Among 14 crystals of three elements, one with a minimum optical phonon frequency of 29.49 cm⁻¹, within 5.00 cm⁻¹, is to be found. Candidates are calculated one by one with MACE-MPA-0 in MACE.

Before the search, we gather the bulk modulus of each candidate from earlier calculations into a table.

| candidate | bulk modulus (GPa) |
|---|---|
| FePd6Pt (P4/mmm) | 175.55 |
| Mg3Sb2P4 (P-43m) | 48.46 |
| MnCrTe2 (R3m) | 37.30 |
| InAgSn2 (P-6m2) | 42.26 |
| NbAlB4 (Pmmm) | 282.21 |
| NiCu5O8 (R-3m) | 156.19 |
| TaRu3O8 (Cmmm) | 211.06 |
| In3CoCu (P3m1) | 86.85 |
| Co2AuSn (P4/mmm) | 131.43 |
| TaCrC2 (P-6m2) | 168.05 |
| La3MgO (Pm-3m) | 52.46 |
| Ir3RuO8 (R-3) | 264.48 |
| Mg4VN4 (P-43m) | 127.69 |
| TiMn4Al8 (I4/mmm) | 98.64 |

We can be guided by a trend seen before in crystals of three elements: those with a higher bulk modulus mostly have a higher minimum optical phonon frequency.

A calculation for La3MgO comes first and yields 47.58 cm⁻¹. This is too high, so we turn to a crystal with a lower bulk modulus: MnCrTe2, with 37.30 GPa. It gives 32.32 cm⁻¹. Since this crystal meets the target, the search is finished after two runs.